## Screening of crystals of space group P3m1 for a target elastic constant C13

Among 9 crystals of space group P3m1, one with an elastic constant C13 of 25.91 GPa, within 3.00 GPa, is sought. The elastic constant C13 is calculated for one candidate at a time at the PET-OMAD-S level with UPET. Below, the candidates are given with the mean nearest-neighbour distance known from earlier calculations.

| candidate | mean nearest-neighbour distance (Å) |
|---|---|
| In6Sb4AsP | 2.705 |
| MoSi3C4 | 1.899 |
| Al2BAs3 | 2.265 |
| ZnCdO2 | 2.043 |
| YSc2In3N6 | 2.295 |
| AlGaIn2N4 | 1.976 |
| ScIn2N3 | 2.123 |
| AlGaInSb3 | 2.686 |
| Si2GeSnC2 | 1.990 |

For crystals of space group P3m1, it is known from earlier results that the elastic constant C13 is mostly lower where the mean nearest-neighbour distance is larger. This relation is applied when candidates are chosen.

1. For MoSi3C4, chosen as the starting candidate, the elastic constant C13 is found to be 107.74 GPa.
2. Since this result is too high, a crystal with a larger mean nearest-neighbour distance is selected next: AlGaInSb3, with 2.686 Å, which gives 26.01 GPa.

With this value, the target of 25.91 GPa is reached, and this crystal was taken as the answer after two runs.